## Which of the crystals of space group R3m has the wanted Young's modulus

This search goes through 10 crystals of space group R3m for a Young's modulus of 160.5 GPa, within 5.0 GPa. LDA calculations in CP2K treat one candidate at a time. Known values of the volume per atom, from earlier calculations:

```
candidate    volume per atom (Å³)
Zn2TeS                       22.9
LaYGeI2                      32.9
BN                            8.7
In2PBr                       30.5
MgHgS2                       23.6
Hg2TeS                       29.2
Hg2AsBr                      30.2
MgSnN2                       13.7
Cd2TeS                       28.8
Zn3Cd2Se2S3                  22.1
```

Earlier results for crystals of space group R3m suggest that a larger volume per atom usually comes with a lower Young's modulus. The search uses this.

Starting with Zn2TeS gives 77.8 GPa.

Since the value is too low, MgSnN2 is tried next for its smaller volume per atom of 13.7 Å³. It gives 163.9 GPa.

This is the crystal that was looked for, so the search ends.